The question addressed was which of 14 crystals of space group Cm would have an effective electron mass of 0.251 mₑ with a tolerance of 0.020 mₑ. Calculations with PBEsol in the unnamed code were performed on one candidate at a time. For each candidate, the band gap obtained in earlier calculations is listed in the table that follows.

```
candidate      band gap (eV)
Mg2ZnHgS4               1.21
W2PN3                   0.62
AlGa3As2P2              1.17
Lu3YO6                  3.99
GaCd2AgSe3S             0.46
AlGa2InSb2AsP           0.37
Al5In2Sb6As             0.58
Al2In3SbP4              0.76
In5BP6                  0.57
HfTiPb2N4               1.96
Ga5BP6                  1.06
Al2SiGeO7               3.67
Sc2Zn2GaInO8            1.76
CdCu2SiSeS3             0.88
```

The choice of candidates was guided by earlier results for crystals of space group Cm, in which the effective electron mass was mostly larger where the band gap was larger.

The first calculation, for CdCu2SiSeS3, yielded 0.146 mₑ. To raise the result, a candidate with a larger band gap was selected, namely Sc2Zn2GaInO8 (1.76 eV). It gave 0.257 mₑ. This crystal satisfied the requirement of 0.251 mₑ, and the search closed after two runs.